Which of 8 crystals that contain indium comes to an effective hole mass of 0.277 mₑ, give or take 0.008 mₑ? To find out, optB88-vdW calculations in VASP are run for one candidate at a time. Atomic positions and cells were taken from a prior relaxation with PBE+D3(BJ). Earlier calculations give the band gap of each candidate, as listed in the table below.

| candidate | band gap (eV) |
|---|---|
| Ga7InSe8 (P3m1) | 0.5 |
| In2SeS (P6_3mc) | 0.5 |
| In2SeS (P-6m2) | 0.4 |
| GaInSeS (P-6m2) | 0.5 |
| AlInS3 (Cm) | 1.0 |
| Ga3InSe2S2 (P3m1) | 0.8 |
| GaInSe2 (P6_3mc) | 0.3 |
| GaInS2 (P6_3mc) | 0.9 |

Among crystals that contain indium, a larger band gap has generally gone together with a larger effective hole mass in earlier results, which helps to decide which candidate to try.

1. The crystal In2SeS (P-6m2) comes first, and its effective hole mass turns out to be 0.145 mₑ.
2. Since the result lies below the target, the next candidate should have a larger band gap. The crystal Ga7InSe8, with 0.5 eV, gives 0.159 mₑ.
3. To bring the result up, a crystal with a larger band gap is needed, and Ga3InSe2S2, with a band gap of 0.8 eV, gives 0.274 mₑ.

The value is close enough to the target of 0.277 mₑ, so the search ends with this crystal.